Among 12 crystals of space group Immm, which one comes to a maximum zone-centre phonon frequency without LO shift of 701.32 cm⁻¹, within 20.00 cm⁻¹? To find out, SevenNet-l3i5 calculations are run in SevenNet 0.13.0, one crystal at a time. From previous calculations, the volumes per atom of the candidates are:

```
candidate   volume per atom (Å³)
NiRu2Si6                    14.3
Ta2CrN3                     10.2
Ti2NbWO8                    11.6
Sc2Al2InN5                  10.8
BiSbTe3                     33.6
Zr2Hf3N5                    11.9
Ti3TaO8                     11.1
Ti3WO8                      11.1
Mg5Zn2S7                    17.6
Hf3Mo2N5                    11.3
Co2PtSi6                    13.7
Zr3HfO8                     13.2
```

In previous results for crystals of space group Immm, the maximum zone-centre phonon frequency without LO shift is mostly lower when the volume per atom is larger. That trend guides which candidate to try. The search begins with Ti2NbWO8, whose maximum zone-centre phonon frequency without LO shift is 679.71 cm⁻¹. That is below the target, so the next candidate has a smaller volume per atom: Sc2Al2InN5, at 10.8 Å³. It gives 706.96 cm⁻¹. Since this lies within the tolerance, the search ends with this crystal.